Goal: the biaxial strain in the (001) plane where FeNiRu2 (C2/m)'s Fermi velocity comes to 3.528 ×10⁵ m/s, within 0.008 ×10⁵ m/s. Calculations are done with PBEsol in GPAW 26.7.0. The choice of setting is limited to -2.4, -1.2, 0, +1.2 and +2.4 %.

The calculation at 0 % comes first. It gives 3.444 ×10⁵ m/s. This is too low. One run does not show which way to go. So a second run is made at +2.4 %. It gives 3.370 ×10⁵ m/s. The last two runs give a straight line. It reaches the target at about -2.7 %. We run at -2.4 %, the nearest setting, and get 3.529 ×10⁵ m/s. This meets the target 3.528 ×10⁵ m/s. No further runs are needed.